For Ge4TeSe3 (R3m), the question is which pressure brings the lattice parameter a to 7.8285 Å, within 0.0100 Å. This is answered by calculations with PBEsol in GPAW. Runs are limited to 0, 2, 4 and 8 GPa, and no intermediate settings are available.

A first calculation is made at 0 GPa and gives 7.9651 Å. Physically, pressure usually shortens the lattice parameters. As the value so far is too high, the next run was made with 2 GPa, which yields 7.8926 Å.

The last two results define a straight line that meets the target at about 3.8 GPa. At 4 GPa, the nearest setting available, the value is 7.8284 Å. The deviation from the target is now within the tolerance. In all, three runs were made.

The table below gives the complete set of runs described here, in chronological order.

```
pressure (GPa)   a (Å)
0               7.9651
2               7.8926
4               7.8284
```